The question addressed here is at which biaxial strain in the (0001) plane the band gap of SiO2 (P6_222) equals 7.32 eV to within 0.01 eV. Calculations with HSE06@PBE in GPAW 26.7.0 are used to answer it. The crystal structures had been relaxed beforehand with PBEsol. The available runs are restricted to the settings 0, +1, +2 and +3 %.

The first run, at 0 %, gives 7.45 eV. Because the initial run was made at the extreme setting and its value was too high, the search could continue in one direction only. At +2 % the value is 7.38 eV. A linear estimate from the last two runs places the target near +3.7 %. The closest setting available, +3 %, yields 7.32 eV. This lies within the tolerance, and the search is complete after three runs.